Problem: at which thickness of a film with (100) faces does the surface energy of Sc2AlIn2N5 (C2/m) reach 2.772 J/m², to within 0.002 J/m²? We answer this with r2SCAN calculations in VASP. Keep in mind that calculations are available only at 4.6, 9.1, 13.7 and 18.3 Å, so the answer has to be one of these settings.

At 9.1 Å, the first calculation yields 2.751 J/m².

This is too low, and one run does not tell us which way to go. A second run at 13.7 Å gives 2.772 J/m². That is within the tolerance, which ends the search after two runs.